In this search, the setting that changes is the strain along [0001] under uniaxial stress, and the goal is a volume per atom of 19.025 Å³ for Cu2TeSe (P-6m2), within 0.008 Å³. All runs use PBE in the unnamed plane-wave code. Only the following settings can be computed: -1.6, -0.8, 0, +0.8 and +1.6 %.

We begin at 0 %, which gives 19.065 Å³. The value so far is too high. Since stretching a crystal usually gives it more volume, the next setting to try is −1.6 %, on the side this points to. It gives 18.977 Å³. A linear estimate from the last two runs puts the target near −0.73 %. The nearest setting we can use is −0.8 %, and it yields 19.020 Å³. This result is within the tolerance, which brings the search to an end.